Which of 11 crystals of space group P2/m has a formation energy of −1.075 eV/atom, within 0.030 eV/atom? We calculate the formation energy for one candidate at a time, with rVV10 in the unnamed code.

Here are the candidates with their mean atomic mass, which is already known.

```
candidate   mean atomic mass (u)
ZrMoS4                        53
CrPtS4                        63
VSnAs2Cl2                     65
VSnS4                         50
BiSbSe2S                     104
VSnSe4                        81
IrOsS4                        85
MnFeH4O4                      18
ZrHfTe2Se2                   114
IrMoSe4                      101
TiPtSe2S2                     78
```

Earlier results for crystals of space group P2/m show a pattern. Those with a higher mean atomic mass mostly have a higher formation energy. This guides the choice of the next candidate.

First up is ZrHfTe2Se2, with a formation energy of −1.036 eV/atom. The result is above the target. We turn to a crystal with a lower mean atomic mass: BiSbSe2S, at 104 u. Its result is −0.369 eV/atom. The rule of thumb fails for BiSbSe2S. Its result lies further off. Clearly the mean atomic mass is not the only factor, so the search goes on. To bring the value down, we need a lower mean atomic mass. VSnS4 has 50 u and gives −0.652 eV/atom. That is too high. So the next crystal should have a lower mean atomic mass. We pick MnFeH4O4, with 18 u. It gives −1.077 eV/atom. The result is within the tolerance of the target value. This crystal is the answer.